Among 9 crystals that contain tantalum, one is sought whose density of states near the Fermi level lies within 0.030 states/eV per atom of 0.607 states/eV per atom. Candidates are calculated one after the other, using WC in ABINIT. Structures were relaxed beforehand with PBEsol.

For all candidates, the mean atomic mass is known in advance. It is listed here.

| candidate | structure | mean atomic mass (u) |
|---|---|---|
| TaVSe5 | I4mm | 90 |
| TaRhWMo | F-43m | 141 |
| Li3TaTe4 | Pm-3m | 89 |
| ScTaCO | P-6m2 | 63 |
| TaIrWMo | F-43m | 163 |
| TaB2 | P6/mmm | 68 |
| TaAlCo2 | P4/mmm | 81 |
| ScTaGeO | P-6m2 | 79 |
| TaRuWMo | F-43m | 140 |

Earlier data on crystals that contain tantalum link the mean atomic mass to the density of states near the Fermi level. A higher mean atomic mass there mostly means a higher density of states near the Fermi level. This directs the search.

The search starts with Li3TaTe4. The result is 0.990 states/eV per atom.

Too high. ScTaCO is chosen next for its lower mean atomic mass of 63 u. The result is 0.153 states/eV per atom.

Linear estimate from the last two results: mean atomic mass of about 77 u. Nearest remaining candidate: ScTaGeO, at 79 u. Result: 0.759 states/eV per atom.

The result is above the target. The next candidate should have a lower mean atomic mass. TaB2, at 68 u, gives 0.325 states/eV per atom.

Search closed without a match after four runs. The results so far and the search rule put the wanted mean atomic mass between 68 u and 79 u. No untried candidate has a mean atomic mass in that interval. The closest result was that of ScTaGeO, at 0.759 states/eV per atom.